The density of states near the Fermi level across crystals of space group P-3m1 and the crystal closest to a target

We are looking among 14 crystals of space group P-3m1 for one with a density of states near the Fermi level of 0.26 states/eV per atom, give or take 0.02 states/eV per atom. Each candidate is calculated separately with r2SCAN in the unnamed code. Before these calculations, the structures had been relaxed with PBE.

Listed below is the known mean atomic mass for each of the candidates.

```
candidate  mean atomic mass (u)
PdPt2                     165.5
ZrTi2C3                    37.2
Mn2Pd                      72.1
ZnCu2SiO4                  35.6
BaCu2GeO4                  50.1
PtSb2                     146.2
Mn3CdTe4                   98.5
LiAgB2C2                   26.7
MgCu2SiS4                  38.5
Cu2GeSnO4                  47.8
Ti2NbO6                    31.6
MnPtTe2                   126.3
Ta2NbO6                    61.2
PdPtTe2                   139.2
```

Among crystals of space group P-3m1, a higher mean atomic mass has mostly gone with a higher density of states near the Fermi level in earlier results. That guides which candidate we try.

The first calculation, for PdPtTe2, gives a density of states near the Fermi level of 0.49 states/eV per atom.

Since that is too high, we choose Mn3CdTe4, with a lower mean atomic mass of 98.5 u, and obtain 0.38 states/eV per atom.

A linear estimate through the last two points suggests a mean atomic mass near 54.1 u. BaCu2GeO4, with 50.1 u, is the nearest candidate left, and it gives 0.61 states/eV per atom.

BaCu2GeO4 went the wrong way despite its mean atomic mass. So mean atomic mass alone does not decide it, and the search goes on. Since that is too high, we choose LiAgB2C2, with a lower mean atomic mass of 26.7 u, and obtain 0.06 states/eV per atom.

Fit a straight line to the last two results and the target falls at a mean atomic mass of roughly 35.2 u. We take ZnCu2SiO4, with 35.6 u, and get 0.25 states/eV per atom.

With 0.25 states/eV per atom, ZnCu2SiO4 is within range of 0.26 states/eV per atom. That took five runs.